Goal: the pressure where NbN (NiAs type)'s Drude plasma energy comes to 3.148 eV, within 0.008 eV. Calculations are done with r2SCAN in the unnamed code. The choice of setting is limited to 0, 4, 8 and 12 GPa.

The calculation at 0 GPa comes first. It gives 3.089 eV. The first run sat at an end of the range. Its value was too low. So only the settings on one side are left. We try 8 GPa next and get 3.198 eV. From the last two runs, a straight line puts the target at about 4.3 GPa. The nearest setting is 4 GPa. There we get 3.143 eV. The value lies within the tolerance, so we stop.